**A crystal with a chosen effective hole mass from among crystals that contain germanium**

Among 12 crystals that contain germanium, we look for an effective hole mass of 0.61 mₑ, allowing 0.10 mₑ. Candidates are calculated one after another with HSE06 in VASP. From earlier calculations, the candidates have the following values of minimum direct gap.

| candidate | structure | minimum direct gap (eV) |
|---|---|---|
| MgGeSb2 | I-42d | 0.9 |
| SiGeO4 | I-4 | 6.9 |
| Ge3PbTe4 | R3m | 1.1 |
| Cs2Ge2O3 | R-3m | 1.8 |
| MgGeAs2 | I-42d | 1.5 |
| Hf2SiGeO8 | I-4m2 | 7.0 |
| Si3GeC2 | Cmc2_1 | 2.2 |
| ZnGeN2 | R-3m | 2.5 |
| GeSe2 | P4_12_12 | 2.5 |
| GeTe | R3m | 1.0 |
| CdGeAs2 | I-42d | 0.5 |
| GeS2 | P4_12_12 | 3.5 |

In earlier results for crystals that contain germanium, candidates with a larger minimum direct gap were mostly those with a larger effective hole mass. This informs which one we try next.

Starting with GeTe, we obtain an effective hole mass of 0.17 mₑ. The value is too low, and Cs2Ge2O3, having a larger minimum direct gap of 1.8 eV, is therefore examined. It gives 0.32 mₑ. The last two results point, on a straight line, to a minimum direct gap of about 3.3 eV. The nearest remaining crystal is GeS2, with 3.5 eV, giving 0.92 mₑ. The result is above the target. Next is ZnGeN2, with a smaller minimum direct gap of 2.5 eV, giving 0.60 mₑ. This is the crystal we were after, which completes the search.